A target band gap among crystals that contain silicon

Among 10 crystals that contain silicon, we look for one whose band gap is 0.818 eV, allowing 0.200 eV. Each candidate's band gap is calculated in turn using PBE+D3 in ABINIT. The geometries were taken from an earlier relaxation with PBEsol, a method different from the one used here.

The table below gives the mean atomic mass of each candidate, which is already known.

| candidate | structure | mean atomic mass (u) |
|---|---|---|
| SiGeO4 | Cmmm | 27.5 |
| SiGeN2O | Cm | 28.9 |
| SiGe2SnO8 | Immm | 35.0 |
| SiPbS4 | I-4 | 60.6 |
| Si5PbC6 | P3m1 | 35.0 |
| SiO2 | P3_221 | 20.0 |
| Si3N4 | I-43d | 20.0 |
| SiGeN2O | P2_1 | 28.9 |
| Si2Ge3SnN8 | Pm | 36.1 |
| SiO2 | Ima2 | 20.0 |

Within crystals that contain silicon, those with a higher mean atomic mass have in earlier results mostly shown a smaller band gap, so the mean atomic mass serves as a guide when choosing among the candidates.

We start with Si3N4 and obtain a band gap of 4.130 eV.

The value is too high. A higher mean atomic mass should help, so we take Si2Ge3SnN8, whose mean atomic mass is 36.1 u, and obtain 2.219 eV.

That is too high, so the next candidate should have a higher mean atomic mass: SiPbS4, with 60.6 u, which gives 0.853 eV.

We have therefore found the crystal in question and can stop here.